At which biaxial strain in the (0001) plane does the density of GaInAsP (P3m1) come to 5.18 g/cm³? The tolerance is 0.02 g/cm³. To answer this, I ran r2SCAN calculations in VASP. We were limited to runs at -2.4, -1.2, 0, +1.2 and +2.4 %.

The first calculation is at 0 %. The result is 4.97 g/cm³.

So far the result is too low. Since stretching a crystal usually lowers its density, the next setting should be -2.4 %. The run with -2.4 % gives 5.17 g/cm³. The result matches 5.18 g/cm³ within the tolerance. So the search stops after two runs.